Determination of the strain along the line at right angles to a shortest lattice vector under uniaxial stress that yields a prescribed minimum direct gap in ZrPtS4 (single layer)

A sequence of runs with GLLB-SC in GPAW is carried out to identify the strain along the line at right angles to a shortest lattice vector under uniaxial stress at which the minimum direct gap of ZrPtS4 (single layer) equals 1.72 eV within 0.01 eV. The geometries used here had been obtained beforehand by relaxation with PBEsol. The settings considered here are restricted to -2, -1, 0, +1 and +2 %.

Starting at +1 %, the calculation gives 1.75 eV.

The value is too high. To determine which way the setting should be changed, a further run is performed at -1 %, which gives 1.66 eV.

A linear estimate from the last two runs places the target near +0.3 %. The closest setting available is 0 %, and it yields 1.70 eV.

Between the neighbouring settings 0 % and +1 %, the computed values pass the target of 1.72 eV, but neither is within the tolerance. The smallest deviation is found for 0 %, at 1.70 eV. Interpolating linearly between the two gives an estimate of about +0.4 % for the target.

In the table below, the runs are reproduced in the order in which they were made.

| strain (%) | minimum direct gap (eV) |
|---|---|
| 1 | 1.75 |
| -1 | 1.66 |
| 0 | 1.70 |